The task: find the biaxial strain in the (001) plane at which ZrHfO4 (Pc) has a density of 8.544 g/cm³, to within 0.008 g/cm³. Each run is a PET-OMAD-S+D3(BJ) calculation in UPET 0.3.1. The choice is limited to -1.5, -1, -0.5 and 0 %, the only settings at which runs can be made.

The search begins at 0 %, which gives 8.488 g/cm³. Because stretching a crystal usually lowers its density, a value that is too low points to −1 %. That run gives 8.601 g/cm³. Draw a straight line through the last two results: it hits the target near −0.50 %. The nearest setting we can use is −0.5 %, and it gives 8.545 g/cm³. This meets the target within the tolerance, and the search ends.